Search over biaxial strain in the (0001) plane for a given longitudinal speed of sound of NaInSe2 (R-3m)

This section determines, by PBEsol calculations in Quantum ESPRESSO 7.5, the biaxial strain in the (0001) plane that brings the longitudinal speed of sound of NaInSe2 (R-3m) to 3.734 km/s with a tolerance of 0.020 km/s. The set of permitted settings is limited to 0, +1.2, +2.4 and +3.6 %, and any run must use one of these.

A first calculation at 0 % returns 3.834 km/s. The first run was made at one end of the range of settings, and its value came out too high. Only settings on one side of it therefore remain, so +1.2 % was run next, giving 3.735 km/s. The result is within tolerance, which concludes the search.